# Tuning the density of Ba2LaTaO6 (C2/m) by biaxial strain in the (001) plane

The target is a density of 7.322 g/cm³ for Ba2LaTaO6 (C2/m), with an accepted deviation of 0.010 g/cm³. The required biaxial strain in the (001) plane is found from a series of PBEsol calculations in GPAW 26.7.0. The available settings are limited to -2, -1, 0, +1 and +2 %, and no runs are possible at other values.

The search is started at -1 %, where 7.248 g/cm³ is found. The value obtained so far is too low. Since stretching a crystal usually lowers its density, the next run is made with -2 %, which gives 7.321 g/cm³. This result is accepted as within the tolerance, and the search is concluded.